# Searching over pressure for a target change in volume per atom in VCoSe4 (Cmmm)

For VCoSe4 (Cmmm), we look for the pressure that gives a change in volume per atom of -8.09 % (within 0.30 %). Calculations with PET-MAD-S 1.6 in UPET will tell us. Our choice is limited to 2.5, 5, 7.5 and 10 GPa. Any other setting is outside what we can compute.

First try: 5 GPa. This gives -4.61 %. Too high. We need a second point to see which way the value moves. At 2.5 GPa it is -2.46 %. A linear estimate from the last two runs puts the target near 9.0 GPa. We take the closest setting we have, 10 GPa. The result is -8.23 %. This is close enough to the target of -8.09 %. We stop here.